## Pressure and the lattice parameter c of TaPtGe (P4/nmm)

At which pressure does the lattice parameter c of TaPtGe (P4/nmm) reach 6.605 Å, within 0.002 Å? Calculations with PET-MAD-S 1.6 in UPET answer this. The available settings are 0, 2, 4 and 6 GPa. No others can be used.

First, a run at 0 GPa. It gives 6.622 Å.

The current result is too high. Because pressure usually shortens the lattice parameters, the search turned to 2 GPa, which gave 6.605 Å.

With 6.605 Å at 2 GPa, the target is met. This took two runs.